**Selecting one of the crystals that contain vanadium by its density of states near the Fermi level**

Which of 14 crystals that contain vanadium has a density of states near the Fermi level of 0.36 states/eV per atom, within 0.03 states/eV per atom? The density of states near the Fermi level is calculated one candidate at a time with PBE in VASP 6.6.1.

The volume per atom of each candidate is known from earlier calculations:

```
candidate          volume per atom (Å³)
TiVMoC2 (R3m)                      11.2
Sr2TiVO6 (P4/mmm)                  11.9
HfV3Si4 (Pm)                       14.3
V3S2 (R32)                         14.4
V3CrO6 (R3m)                       18.8
V2W3N5 (P-6m2)                      9.7
Zr2VCo3Si3 (Amm2)                  13.8
TiVSi4 (Amm2)                      13.7
V2Te3 (R-3)                        25.0
VSnPbC (P3m1)                      21.3
NbVSiC (R3m)                       13.0
HfVNiSi2 (I-4m2)                   14.7
La2TiVO6 (P4/mmm)                  12.2
VB (Cmcm)                           9.1
```

Earlier data on crystals that contain vanadium show a trend. A larger volume per atom mostly comes with a higher density of states near the Fermi level. First candidate: La2TiVO6. Result: 0.47 states/eV per atom. The value is above the target, so we pick a smaller volume per atom. TiVMoC2 has 11.2 Å³ and gives 0.42 states/eV per atom. Linear estimate: a volume per atom of about 10.0 Å³. Nearest candidate left: V2W3N5, with 9.7 Å³. Result: 0.38 states/eV per atom. This crystal is the one that was looked for.